### Picking one of the crystals that contain bismuth by its mean nearest-neighbour distance

The target is a mean nearest-neighbour distance of 2.641 Å, with a tolerance of 0.050 Å. There are 15 crystals that contain bismuth to choose from. We calculate them one at a time, with optB88-vdW in CP2K. The mean atomic mass does not need to be calculated. The table below gives it for every candidate.

| candidate | mean atomic mass (u) |
|---|---|
| Ga4BiSb3 (P-43m) | 107 |
| Bi3Sb (Cm) | 187 |
| Bi2S3 (R-3m) | 103 |
| LiIn2BiSe2 (I-4m2) | 101 |
| Bi2Te2Se (R-3m) | 150 |
| PbBiAsI2 (P-6m2) | 149 |
| LuBi (rock salt) | 192 |
| BiSbBr6 (R3) | 101 |
| NaBi (P4/mmm) | 116 |
| AgBiO2 (R-3m) | 87 |
| ScBi (rock salt) | 127 |
| Ca2TaBiO6 (I4/m) | 57 |
| Cs4Bi3Cl3 (Cm) | 126 |
| Ba3SrBi2 (Immm) | 153 |
| Bi4Te5Se (R-3m) | 155 |

For crystals that contain bismuth, a higher mean atomic mass mostly goes with a larger mean nearest-neighbour distance. Earlier results show this. It helps us pick the next candidate. The search starts at Bi3Sb. There the mean nearest-neighbour distance is 3.067 Å. The value lies above the target. The next candidate should have a lower mean atomic mass. Bi2Te2Se has 150 u, and it gives 3.118 Å. Here the rule of thumb fails. Bi2Te2Se moved us away from the target. The mean atomic mass does not explain everything. We continue. Since the last value exceeds the target, a candidate with a lower mean atomic mass is chosen. Ga4BiSb3 (107 u) gives 2.724 Å. This result is too high. So we pick a crystal with a lower mean atomic mass. We choose LiIn2BiSe2, whose mean atomic mass is 101 u. It gives 2.676 Å. So this crystal matches the target of 2.641 Å. We can stop the search now.